Among 11 crystals of three elements, which one has a band gap of 1.603 eV, within 0.070 eV? Calculations with LDA in GPAW 26.7.0 check one candidate at a time. Relaxation of the structures was done earlier, with PBE. The table below gives the known mean atomic mass of each candidate.

| candidate | mean atomic mass (u) |
|---|---|
| PtIrSi2 (Pmn2_1) | 111 |
| Zr3Ge4Sn (P3m1) | 85 |
| Ga2TeS2 (I4_1md) | 66 |
| Mg3Zn5O8 (C2) | 33 |
| TiSi3O8 (P-4) | 22 |
| Zn3Te2S (I-4m2) | 81 |
| Sn5Te4Se (C2/m) | 118 |
| TiGeO4 (P-42_1m) | 31 |
| GaIn3N4 (P-43m) | 59 |
| CsPbI3 (I4/mcm) | 144 |
| NaNbO3 (cubic perovskite) | 33 |

Earlier results for crystals of three elements show that a higher mean atomic mass mostly goes with a smaller band gap. We use this to choose. Start with Zn3Te2S. The result is 0.749 eV. The result is below the target. We pick a crystal with a lower mean atomic mass. This is GaIn3N4, at 59 u. It gives 0.000 eV. The rule of thumb did not hold for GaIn3N4. Its result moved away from the target. The mean atomic mass is not all that counts. The search goes on. Since the result is too low, I moved to TiSi3O8, whose mean atomic mass is lower at 22 u. The result is 4.180 eV. This is too high, so we need a higher mean atomic mass. Mg3Zn5O8 has 33 u. Its result is 1.603 eV. This is the crystal we were looking for.